For P3N5 (Imm2), the question was at which pressure its minimum direct gap would equal 3.21 eV, within 0.01 eV. It was answered with LDA calculations run in GPAW. Relaxed structures were taken from prior r2SCAN calculations. Only 0, 4, 8 and 16 GPa were available as settings for the runs.

At 0 GPa, the first result was 3.25 eV. Because the first run had already used an extreme setting and its value was too high, the search could only move in one direction. The next run used 4 GPa, which gave 3.21 eV. That value was close enough to 3.21 eV, and the search stopped there, having taken two runs.